Using PBEsol in GPAW, we calculate the band gap of one candidate after another from 11 crystals of space group I-42d until one comes within 0.10 eV of 3.38 eV. The calculations use structures that had previously been relaxed with r2SCAN.

The table below gives the mean atomic mass of each candidate, which is known in advance.

| candidate | mean atomic mass (u) |
|---|---|
| BeSiN2 | 16.28 |
| CuBSe2 | 58.07 |
| GeSn3 | 107.19 |
| Sn3Pb | 140.83 |
| ZnSnAs2 | 83.48 |
| TiS2 | 37.33 |
| LiInSe2 | 69.93 |
| MgSiN2 | 20.10 |
| SiO2 | 20.03 |
| MgSiP2 | 28.58 |
| SiGe2Sn | 73.01 |

Earlier results for crystals of space group I-42d show that those with a higher mean atomic mass mostly have a smaller band gap. This guides the choice of the next candidate.

We start with ZnSnAs2. Its band gap is 0.00 eV.

Since the value falls short of the target, the next candidate should have a lower mean atomic mass. This is SiO2, at 20.03 u, which yields 6.75 eV.

Assuming a straight line through the last two results gives an estimated mean atomic mass of 51.71 u. Of the candidates still open, CuBSe2, with 58.07 u, is closest. It gives 1.58 eV.

From the last two results, a straight line suggests a mean atomic mass of about 44.83 u. The remaining candidate closest to this is TiS2 (37.33 u), giving 1.44 eV.

Contrary to the rule of thumb, TiS2 takes us further from the target. Clearly mean atomic mass is not the only factor, and we continue. Since the value falls short of the target, the next candidate should have a lower mean atomic mass. This is MgSiN2, at 20.10 u, which yields 3.35 eV.

Since this agrees with 3.38 eV, the crystal sought has been found, after five runs.